# Finding the biaxial strain in its plane at which TaWTe4 (single layer) reaches a target work function

Which biaxial strain in its plane gives TaWTe4 (single layer) a work function of 4.66 eV? We accept results within 0.01 eV. The calculations use GPAW with revPBE. The atomic positions and cells had been relaxed with PBEsol before these runs. We can only run the calculation at -2, -1, 0, +1 and +2 %. No other settings are available.

The first run, at 0 %, gives 4.62 eV. This is too low. One run does not show which way to go, so we try +2 %. It gives 4.66 eV. This meets the target. The search is over after two runs.